We look for a surface energy of 0.306 J/m², within 0.030 J/m², among 10 films with (11-20) faces. The candidates are calculated one after the other with PBE, run in the unnamed code.

For every candidate, the mean nearest-neighbour distance is already known from earlier calculations. Here they are.

| candidate | crystal structure | film | mean nearest-neighbour distance (Å) |
|---|---|---|---|
| MgZnO2(11-20) | P3m1 | 6.6 Å | 1.924 |
| CuAu(11-20) | WC type | 4.3 Å | 2.572 |
| LaY4N5(11-20) | R-3m | 7.0 Å | 2.237 |
| GaP(11-20) | wurtzite | 5.8 Å | 2.352 |
| ZnSiSb2(11-20) | R3m | 6.4 Å | 2.577 |
| Bi(11-20) | R-3m | 4.6 Å | 3.072 |
| GeTe(11-20) | R3m | 6.3 Å | 2.692 |
| Ag2F(11-20) | CdI2 type | 7.6 Å | 2.458 |
| AlGaCu2O4(11-20) | P-3m1 | 5.9 Å | 1.841 |
| SnPbSeS(11-20) | R3m | 6.4 Å | 2.655 |

In earlier results for films with (11-20) faces, crystals with a larger mean nearest-neighbour distance mostly show a lower surface energy. The choice of candidate follows this trend.

We begin with SnPbSeS(11-20). Its surface energy comes out as 0.353 J/m².

Too high. To bring the value down, we move to a larger mean nearest-neighbour distance. The next candidate is GeTe(11-20) with 2.692 Å, and it gives 0.320 J/m².

The result lies within the tolerance, so we have found the crystal we wanted after two runs.